Finding a target minimum direct gap among crystals that contain magnesium

This entry searches 9 crystals that contain magnesium for a minimum direct gap of 1.67 eV, within 0.20 eV. Each candidate is calculated in turn with r2SCAN in Quantum ESPRESSO. The crystal structures had been relaxed with PBE before these calculations.

The table below gives the known mean atomic mass of every candidate.

| candidate | mean atomic mass (u) |
|---|---|
| MgF2 (rutile) | 21 |
| MgZn2CdS4 (P3m1) | 49 |
| BaLi2MgP2O8 (P-3) | 26 |
| MgZn5O6 (P3m1) | 37 |
| MgF2 (fluorite) | 21 |
| La2MgTiO6 (R-3) | 45 |
| Mg2ZnCdO4 (Pm) | 36 |
| MgSiN2 (I-42d) | 20 |
| MgZnCl4 (Cmmm) | 39 |

Within crystals that contain magnesium, the minimum direct gap is mostly smaller where the mean atomic mass is higher. Earlier results show this trend. It guides which candidate comes next. The first run is for MgSiN2. Its minimum direct gap is 4.31 eV. The result is above the target. The next candidate should have a higher mean atomic mass. Mg2ZnCdO4, at 36 u, gives 1.61 eV. This crystal is the match. The search took two runs.